### Finding the strain along [001] under uniaxial stress that gives Cu2ZnSnS4 (I-42m) the wanted volume per atom

The question here is which strain along [001] under uniaxial stress gives Cu2ZnSnS4 (I-42m) a volume per atom of 20.34 Å³, within 0.01 Å³, and we settled it with PBE calculations in GPAW. Calculations are available only at -3, -2, -1 and 0 %, so the answer is limited to these settings.

The first run, at 0 %, gives 20.50 Å³. It is known that stretching a crystal usually gives it more volume. As the value so far is too high, the search turned to -2 %, where the result was 20.40 Å³. By a linear estimate from the last two results the target lies near -3.2 %, so the next run was at -3 %, the closest available, giving 20.34 Å³. This is within the tolerance, which ends the search after three runs.